### Finding a target mean nearest-neighbour distance for SnP (rock salt) by varying the share of P replaced by As

Here we search for the share of P replaced by As that gives SnP (rock salt) a mean nearest-neighbour distance of 2.8079 Å, with a tolerance of 0.0050 Å, by running PBE+D3(BJ) calculations in CP2K 2026.2. Runs are available at 0, 25, 50, 75 and 100 % and at no other settings.

To begin, we try 75 %. The result is 2.8558 Å. Since the value is too high and one run gives no direction, we probe at 25 %. This gives 2.8051 Å. That result is close enough to 2.8079 Å, and we can stop.